The task is to find which of 12 crystals of space group P1 has a band gap of 3.183 eV, within 0.100 eV. The band gap is calculated for one candidate at a time with PBEsol in SIESTA. Structures were taken from a prior relaxation with PBE.

Known values of the mean atomic mass for all candidates are given in the following table.

| candidate | mean atomic mass (u) |
|---|---|
| SiPb11 | 192.27 |
| Mg4SiGe3N8 | 28.45 |
| Al3Ga2CuO8 | 29.42 |
| Fe4Ni3PdPt4 | 107.18 |
| Sc2Al3CuO8 | 25.89 |
| Al2Ga2SiGeO10 | 28.38 |
| Al3In5O12 | 42.35 |
| Zr2N2O | 45.29 |
| Cs4Na3LiSi2O8 | 43.98 |
| Pd4As3PBr4 | 83.42 |
| Al4Ga4Si3GeO20 | 26.99 |
| Ti2TaVO8 | 37.97 |

Earlier results show that band gaps of crystals of space group P1 mostly fall as their mean atomic masses rise. The choice of candidates follows this.

First run: Mg4SiGe3N8, with a band gap of 2.531 eV. Since the value is below the target, Al4Ga4Si3GeO20 is chosen next for its lower mean atomic mass of 26.99 u. It yields 3.406 eV. The result exceeds the target. The next candidate has a higher mean atomic mass: Al2Ga2SiGeO10 (28.38 u), which gives 3.200 eV. This meets the target of 3.183 eV, so the search ends with this crystal after three runs.